## Screening crystals that contain cadmium for a required band gap

Among 13 crystals that contain cadmium, we want the one whose band gap lies within 0.08 eV of 1.04 eV. We calculate the band gap for one candidate at a time with PBE, using GPAW 26.7.0. Structural relaxation was done separately, with PBEsol, ahead of the calculations reported here.

For each candidate the mean atomic mass is known in advance. The values are as follows.

```
candidate	structure	mean atomic mass (u)
SrCaCd4Bi4	P2/m	141.3
Zn3CdSn2O8	Pm	48.1
Zn2Cd2Te3Se	R3m	102.2
ZnCdAu2	P2/m	142.9
Cd2Sb2O7	Fd-3m	52.8
Cd3HgTe3S	Pmm2	119.1
HfCd2SnO6	R3	61.8
CdNiTe2	Cm	106.6
Cd3HgTe2SeS	Cm	113.0
Li2CdGeO4	Pmn2_1	32.9
ZnBe2Cd3O6	P1	43.1
Mg3Zn6Cd3Se4S8	Cm	57.3
InCd2SbO2	I4/mmm	82.2
```

Earlier results for crystals that contain cadmium show that those with a higher mean atomic mass mostly have a smaller band gap. We use this to guide the choice of the next candidate. Run 1: Cd2Sb2O7, giving 0.64 eV. Too low. We move to a crystal with a lower mean atomic mass, namely Li2CdGeO4 (32.9 u), which gives 2.62 eV. The last two results, joined by a straight line, indicate a mean atomic mass of about 48.8 u. The next candidate is therefore Zn3CdSn2O8, whose mean atomic mass of 48.1 u is closest, and the calculation gives 0.68 eV. A straight line through the last two results suggests a mean atomic mass near 45.3 u. ZnBe2Cd3O6, at 43.1 u, is the nearest remaining candidate and yields 0.77 eV. Based on the results so far and the rule used to guide the search, the crystal we want should have a mean atomic mass between 32.9 u and 43.1 u. None of the remaining untried candidates falls in that range. The closest result was that of ZnBe2Cd3O6, at 0.77 eV.